For Te2H3C4NO (P-1), we want a lattice parameter b of 6.6907 Å (within 0.0200 Å) and ask which pressure gives it. Calculations with r2SCAN+D3(BJ) in the unnamed code were used to find out. The runs were limited to 0, 2, 4 and 8 GPa, so no other settings were available to us.

At 0 GPa, the result is 6.8308 Å.

Since pressure usually shortens the lattice parameters and our value was too high, it made sense to try 4 GPa next. That run gave 6.5866 Å.

Following a straight line through the two latest points, the target should be at roughly 2.3 GPa. At 2 GPa, the closest setting available, we get 6.6945 Å.

This is close enough to 6.6907 Å, and we are done after three runs.